## Pressure as a means of setting the lattice parameter a of AlNiCu2 (F-43m)

The question taken up next concerns AlNiCu2 (F-43m): which pressure gives it a lattice parameter a of 5.687 Å, to within 0.003 Å? It is settled by calculations with PBEsol in VASP. Calculations are available at 0, 1.5, 3 and 6 GPa and at no other settings.

At 3 GPa, the starting point, the result is 5.672 Å. With the current result too low, the next step follows from the fact that pressure usually shortens the lattice parameters. That step is 0 GPa, and its value is 5.705 Å. The linear estimate from the last two runs is about 1.6 GPa, and the nearest available setting, 1.5 GPa, yields 5.688 Å. Since this falls within the tolerance, the search is complete.